Search over biaxial strain in the (001) plane for a target strain normal to the plane of La3Ni4Si4 (Immm)

At which biaxial strain in the (001) plane does the strain normal to the plane of La3Ni4Si4 (Immm) come to 0.52 %, within 0.10 %? Runs with PET-MAD-S 1.6 in UPET were made to find out. Runs were possible only at the following settings: -1, -0.5, +0.5 and +1 %.

The first run, at −1 %, gave 0.97 %.
So far the value had been too high. It is known that a crystal that is stretched in a plane usually gets thinner across it. On that basis −0.5 % was chosen next, and it gave 0.48 %.
This was close enough to 0.52 %, and the search was closed after two runs.